In this example we search 13 crystals of space group P-6m2 for an effective hole mass of 2.142 mₑ, allowing 0.100 mₑ, and we calculate the effective hole mass of one candidate at a time with LDA in VASP 6.6.1.

From earlier calculations we already know the band gap of each candidate, as listed in the following table.

| candidate | band gap (eV) |
|---|---|
| Rb3ICl2 | 3.23 |
| Sr2IBr3 | 2.92 |
| WMoTe2Se2 | 0.65 |
| Lu2AlGaO6 | 2.83 |
| B4PN3 | 0.35 |
| MoSeS | 0.70 |
| Mg2IBr3 | 1.50 |
| LaScO3 | 1.38 |
| YZn3As2P | 0.53 |
| Lu2YGaO6 | 2.97 |
| ScGa2InO6 | 1.92 |
| Ca2IBr3 | 3.04 |
| WSeS | 0.85 |

Our choice is guided by earlier results for crystals of space group P-6m2, in which a larger band gap mostly went along with a larger effective hole mass.

We start with LaScO3, whose effective hole mass comes out as 1.458 mₑ. As the last result is too low, we pick Lu2AlGaO6, whose band gap of 2.83 eV is larger, and find 1.169 mₑ. The rule of thumb fails for Lu2AlGaO6, whose result lies further from the target, and this reminds us that the band gap is not the only influence. We carry on with the search. Since the value is too low, the search turns to a larger band gap, choosing Ca2IBr3 (3.04 eV). It gives 2.114 mₑ. That falls within the tolerance, so the search ends here with this crystal after three runs.